This record asks which of 12 films that contain phosphorus has an electron affinity of 3.603 eV, to within 0.070 eV. The electron affinity is calculated for one candidate at a time with HSE06@PBE in GPAW. Before these calculations, all geometries had been optimised using PBEsol. For each candidate, the band gap is already known from earlier calculations and is given here.

```
candidate,crystal structure,film,band gap (eV)
Al2In3SbP4(010),Cm,6.2 Å,1.11
AlGa2In3As3P3(010),Cm,18.3 Å,1.42
BeSnP2(110),I-42d,5.7 Å,0.60
BP(110),zinc blende,11.2 Å,1.00
GaInP2(110),I-42d,4.0 Å,2.50
Ga2InAs2P(100),Imm2,8.1 Å,1.69
In2SbP(110),–,"8 Å, Sb at the surface",0.98
AlInP2(010),Cm,10.0 Å,2.29
CdGeP2(110),I-42d,4.0 Å,1.92
Mg2Be4P3N(010),Cm,7.0 Å,2.12
AlGa2P3(100),Imm2,5.8 Å,1.09
BaSrPI(11-20),R3m,9.2 Å,1.96
```

Earlier work on films that contain phosphorus suggests that their band gaps and electron affinities mostly move in opposite directions, a larger band gap going with a smaller electron affinity. That guided the selection here. The first candidate is BeSnP2(110), with an electron affinity of 5.087 eV. With the result too high, the next choice is AlGa2In3As3P3(010), which has a larger band gap (1.42 eV). The calculation gives 3.782 eV. Taking the last two results as points on a straight line places the target at a band gap near 1.53 eV. With 1.69 eV, Ga2InAs2P(100) is the nearest remaining candidate. It gives 3.678 eV. Draw a straight line through the last two results. It reaches the target near a band gap of 1.88 eV. The closest remaining candidate is CdGeP2(110) (1.92 eV), and it gives 4.127 eV. Against expectation, CdGeP2(110) took the result away from the target. Clearly more than band gap is involved. The search proceeds with the remaining candidates. To bring the value down, a candidate with a larger band gap is needed. AlInP2(010), whose band gap is 2.29 eV, gives 3.596 eV. This crystal meets the target within the tolerance, and the search finished after five runs.